# Searching among crystals that contain sodium for a target transverse speed of sound

The search covers 12 crystals that contain sodium, of which one with a transverse speed of sound of 2.9 km/s, to within 0.1 km/s, is required. Each candidate is calculated individually with PBEsol in VASP 6.6.1. Earlier calculations provide the mean nearest-neighbour distance for every candidate, as given in the following table.

```
candidate    structure  mean nearest-neighbour distance (Å)
NaTl3       Cu3Au type                               3.3694
Na2NbVO6         Fm-3m                               2.0413
Na3LuY2S6         C2/m                               2.7338
NaLi3I4          Pm-3m                               3.0270
NaTiS2            R-3m                               2.5387
Na3Sb           I4/mmm                               3.2195
NaIn3       Cu3Au type                               3.2702
NaYSO             Pmm2                               2.3285
Na3InCo2O6        C2/m                               2.0504
Na2HCl            R-3m                               2.5885
NaLi5P2           P3m1                               2.5126
NaCd3       Cu3Au type                               3.1465
```

Among crystals that contain sodium, a larger mean nearest-neighbour distance has in earlier results mostly gone together with a lower transverse speed of sound. The search draws on this tendency.

1. The first candidate is NaLi5P2, for which the transverse speed of sound comes out as 4.2 km/s.
2. The result lies above the target. A candidate with a larger mean nearest-neighbour distance is therefore selected, namely NaLi3I4, at 3.0270 Å, and its calculation yields 1.8 km/s.
3. The last two results, joined by a straight line, point to a mean nearest-neighbour distance of about 2.7912 Å. This is best matched among the remaining candidates by Na3LuY2S6 (2.7338 Å), for which the value is 2.9 km/s.

Accordingly, this is the crystal that was looked for, and no further candidates need be examined.